**Picking one of the crystals of two elements by its effective hole mass**

Among 10 crystals of two elements, I looked for one with an effective hole mass of 1.3 mₑ to within 0.1 mₑ. The calculations were done with r2SCAN+D3(BJ) in GPAW, one candidate at a time.

Here is the band gap of each candidate, as known from earlier calculations:

```
candidate       band gap (eV)
TeBr2 (rutile)           1.01
SnO (Pmn2_1)             1.66
GaTe (R3m)               0.63
As2Se3 (Pnma)            0.89
Li3N (P6/mmm)            1.48
Bi2Se3 (R-3m)            0.59
TeI (C2/m)               0.93
RuO4 (P-43n)             2.55
Ga2O3 (R-3c)             3.41
InTe (P-6m2)             0.77
```

Among crystals of two elements, a larger band gap has mostly gone with a larger effective hole mass in earlier results. That helped decide which candidate to try.

1. The first calculation, for TeBr2, gave 1.0 mₑ.
2. Since the result is below the target, I moved to a larger band gap and took Li3N (1.48 eV), which gave 1.3 mₑ.

Since that is close enough to 1.3 mₑ, this crystal is the one the search was meant to find, and the search ends after two runs.